For Al2GaInSb4 (P3m1), the biaxial strain in the (0001) plane is sought at which the mean nearest-neighbour distance equals 2.659 Å to within 0.003 Å. The mean nearest-neighbour distance is calculated with PBEsol using GPAW 26.7.0. The accessible settings are limited to -3, -2, -1 and 0 %, and the answer is therefore confined to these values.

A first calculation was made at 0 %. It gave 2.678 Å. The present result is too high, and because stretching a crystal usually moves its atoms apart, the appropriate side of the range is clear. The next run, at −2 %, returned 2.653 Å. Since the results at −2 % and 0 % bracket the target, −1 % was chosen next. The result was 2.666 Å. No available setting gives a result within the tolerance. The two settings on either side of the target of 2.659 Å are −2 % and −1 %, and the closer of them is −2 %, which gave 2.653 Å. Linear interpolation between their results indicates a setting of about −1.5 %.